### The formation energy of crystals of three elements: finding a suitable crystal

Among 13 crystals of three elements, we seek one whose formation energy is -2.263 eV/atom, to within 0.100 eV/atom. Each candidate is calculated in turn with PBE+U, using VASP.

The table below gives the mean atomic mass of every candidate, which is known beforehand.

| candidate | mean atomic mass (u) |
|---|---|
| TlFe5O8 (C2/m) | 43.7 |
| Ca3Cr2O6 (I4/mmm) | 29.1 |
| MgCr3O6 (Cmmm) | 27.6 |
| EuCu4P2 (P4_2/mnm) | 66.9 |
| GdTl6Fe6 (Immm) | 132.2 |
| Eu2CdSi3 (Fddd) | 83.4 |
| Li2Eu3Ni6 (Im-3m) | 74.7 |
| V2ZnO4 (I4_1/a) | 33.0 |
| V4Cu2O11 (C2/m) | 29.8 |
| Gd6Al16Os7 (Fm-3m) | 93.3 |
| CrFeF5 (P-1) | 29.0 |
| EuPt2S3 (P4_12_12) | 106.4 |
| EuRh6Ge4 (P-6m2) | 96.4 |

Earlier results for crystals of three elements show that those with a higher mean atomic mass mostly have a higher formation energy as well. This guides the choice of the next candidate.

We begin with EuPt2S3, for which the calculation gives -1.164 eV/atom. The value lies above the target, which points to a crystal with a lower mean atomic mass. For EuCu4P2, with 66.9 u, the result is -0.436 eV/atom. The result for EuCu4P2 does not follow the expected tendency, moving away from the target. We conclude that the mean atomic mass is not all that counts and carry on. Since the value is too high, the next candidate should have a lower mean atomic mass. We choose MgCr3O6 (27.6 u), which gives -2.203 eV/atom. This crystal is therefore the one sought, and the search ends here.